# Screening crystals that contain silicon for a target effective hole mass

Which of 12 crystals that contain silicon has an effective hole mass of 2.781 mₑ, within 0.090 mₑ? We calculated the effective hole mass with revPBE in SIESTA, one candidate at a time. These calculations were performed on structures relaxed earlier with PBEsol.

For each candidate, the minimum direct gap is already available from earlier calculations and is given in the table below.

```
candidate          minimum direct gap (eV)
Hf3Si3N8 (R3)                        2.832
Si3Ge3N8 (Pm)                        3.566
Si6GeC7 (R3m)                        2.912
MgSiO3 (C2/m)                        4.901
Si2As2O (Cmc2_1)                     1.343
Y2SiGeO7 (Cm)                        4.745
Si3Ge3N8 (R-3m)                      2.854
Zr3Si3N8 (R3)                        2.485
Si2P2O (Cmc2_1)                      1.606
ZrSi4GeN8 (F-43m)                    3.259
HfSi4GeN8 (F-43m)                    3.310
Si5GeN8 (Pm)                         4.284
```

Earlier results for crystals that contain silicon show that those with a larger minimum direct gap mostly have a larger effective hole mass. This trend was used to guide the choice among the candidates. For Zr3Si3N8, the first candidate, the calculation yields 1.475 mₑ. As the result falls short of the target, we turned to a crystal with a larger minimum direct gap, namely Si5GeN8 (4.284 eV), which yields 1.056 mₑ. The value for Si5GeN8 departs further from the target, against the expected trend, so the minimum direct gap evidently does not determine the outcome alone. With the value below the target, the search moved to MgSiO3, a crystal with a larger minimum direct gap (4.901 eV), which gives 2.761 mₑ. This crystal thus satisfies the target of 2.781 mₑ within the tolerance and is the one sought.